Search for the pressure that brings the band gap of Sc5Al3N8 (R-3m) to 0.76 eV, within 0.01 eV, using r2SCAN+rVV10 calculations in VASP 6.6.1. Before these runs the structures were relaxed with a different method, r2SCAN. Only 0, 4, 8 and 12 GPa can be run, and nothing else is available.

Run 1, at 0 GPa, gives 0.80 eV.

An end setting was used first and its value is too high. Only one side is left to search, and 8 GPa comes next, with 0.73 eV.

From a linear estimate the target lies at about 4.6 GPa. The run at 4 GPa, as near as is available, gives 0.76 eV.

Inside the tolerance, so search finished. Total: three runs.